To locate the share of C replaced by Ge at which C (diamond) attains a Debye temperature of 2260 K within 90 K, we performed PBEsol calculations in GPAW 26.7.0 at several settings. Runs are available at 0, 25, 50, 87.5 and 100 % and at no other setting.

Starting at 50 %, we obtain 726 K. This value is too low, and since a single run does not show which way to go, a second run is made at 100 %. It gives 348 K. The direction of the last step proved wrong, so a run on the other side, at 25 %, follows. It gives 1059 K. The change moved the value toward the target without reaching it. The next run is therefore made further on, at 0 %, and yields 2231 K. This lies within the tolerance around the target of 2260 K, so the search ends here after four runs.